## Screening crystals that contain indium by formation energy

Which of the 11 crystals that contain indium reaches a formation energy of 0.053 eV/atom, within 0.010 eV/atom, follows from calculations with PBEsol in VASP 6.6.1, run for one candidate at a time.

Earlier calculations give the volume per atom of each candidate, as the following table lists.

| candidate | structure | volume per atom (Å³) |
|---|---|---|
| LiIn2Sn | Heusler | 24.1 |
| AlGa3InAs5 | Imm2 | 23.8 |
| GaIn2Te3 | P-3m1 | 27.6 |
| In2Ni2SnSb | P-4m2 | 19.6 |
| In3SbAs2 | Cm | 30.3 |
| AlIn3Sb2As2 | Cmm2 | 29.9 |
| GaIn2Bi3 | Imm2 | 35.7 |
| InB2PN2 | Cm | 15.0 |
| In8CdPt | C222 | 24.6 |
| In3Sb | Pmm2 | 26.1 |
| Al7InP8 | R3m | 21.0 |

In earlier results for crystals that contain indium, the formation energy is mostly higher when the volume per atom is larger. The candidates are chosen with this in mind. The first candidate is Al7InP8. Its formation energy is -0.516 eV/atom. The value is too low, so GaIn2Bi3, with a larger volume per atom of 35.7 Å³, comes next and gives 0.059 eV/atom. This crystal is the one the search looks for, so the search stops here.